# Screening crystals that contain sodium by Debye temperature

Among 15 crystals that contain sodium, we want the one that reaches a Debye temperature of 217.88 K, within 8.00 K. We compute the Debye temperature with PBEsol in GPAW 26.7.0, one crystal after another.

We know the mean nearest-neighbour distance of every candidate from earlier calculations. The table shows them.

| candidate | structure | mean nearest-neighbour distance (Å) |
|---|---|---|
| NaYS2 | R-3m | 2.76 |
| Na2Ag2TeSe | P4mm | 2.88 |
| NaAlGe | half-Heusler | 2.74 |
| KNaCl2 | P4/mmm | 2.98 |
| NaAu2 | cubic Laves | 2.93 |
| NaMnH3 | cubic perovskite | 2.00 |
| NaCdF3 | cubic perovskite | 2.36 |
| NaSnN | P6_3mc | 2.29 |
| K2NaScF6 | Fm-3m | 2.22 |
| NaC | I4_1/acd | 1.92 |
| NaYSO | Pmm2 | 2.33 |
| Na3AgBr4 | Pm-3m | 2.92 |
| NaBeBi | P6_3/mmc | 2.76 |
| NaLiCl2 | P4/mmm | 2.68 |
| BaNaVF6 | P312 | 2.06 |

Here the mean nearest-neighbour distance helps us. For crystals that contain sodium, earlier results show that a larger mean nearest-neighbour distance mostly means a lower Debye temperature, so we pick candidates accordingly. We try NaYSO first and find 181.28 K. Since we're below the target, we try K2NaScF6, with its smaller mean nearest-neighbour distance of 2.22 Å. It gives 394.06 K. Fitting a straight line to the last two results, we land at a mean nearest-neighbour distance of roughly 2.31 Å. Among those left, NaSnN is closest with 2.29 Å, and it gives 335.43 K. Look at what the three runs give us. Together with the search rule, they say the crystal we want has a mean nearest-neighbour distance between 2.29 Å and 2.33 Å, with 217.88 K as the aim. No candidate we have not tried yet lands in that range, so the search stops here. The nearest value belongs to NaYSO, at 181.28 K.